Goal: find the strain along [010] under uniaxial stress at which ZnCdSeS (Pm) has a band gap of 0.98 eV within 0.01 eV, using revPBE+D3(BJ) calculations in Quantum ESPRESSO 7.5. Before the calculations, each structure was relaxed with r2SCAN. Runs are possible only at -2, -1, 0, +1 and +2 %.

The search begins at 0 %, with a result of 1.02 eV. Since the value is too high and a single run cannot tell the direction, -2 % is tried next, giving 0.94 eV. Following a straight line through the last two runs leads to about -1.0 %. At -1 %, nearest to that, the result is 0.98 eV. The target of 0.98 eV is met within the tolerance, and the search is complete after three runs.